**Maximum zone-centre phonon frequency without LO shift of AlCu (Pmmn) as a function of biaxial strain in the (010) plane**

The question is which biaxial strain in the (010) plane brings the maximum zone-centre phonon frequency without LO shift of AlCu (Pmmn) to 339.0 cm⁻¹, within 2.0 cm⁻¹. It is answered by PBE calculations carried out with SIESTA. Runs are available at 0, +1.2, +2.4 and +3.6 % and at no intermediate or further settings.

The first calculation is done at 0 % and gives 346.6 cm⁻¹.

The first run used a setting at one end of the available range, and the result was too high. Only settings on one side are therefore left, and +1.2 % was run next. It gave 334.7 cm⁻¹. Since 0 % and +1.2 % are neighbours and their results bracket 339.0 cm⁻¹ without either falling within the tolerance, no setting satisfies the search. The nearest result, 334.7 cm⁻¹, belongs to +1.2 %. By linear interpolation the target would be reached at about +0.8 %.